Tuning the Young's modulus of MgSe (rock salt) by share of Mg replaced by Ca

Using VASP and PBEsol, a series of runs was performed on MgSe (rock salt) to locate the share of Mg replaced by Ca at which its Young's modulus equals 87.28 GPa within 0.90 GPa. Only the following settings can be computed: 0, 25, 50, 75 and 100 %.

The first run, at 100 %, gives 85.16 GPa. With the first run at the outermost setting and its value too low, only settings on the opposite side are left to consider. The next run, at 75 %, gives 87.52 GPa. This value meets the target within the tolerance, and the search is therefore complete. If the results are interpolated, the exact value of 87.28 GPa is expected at about 77.5 %.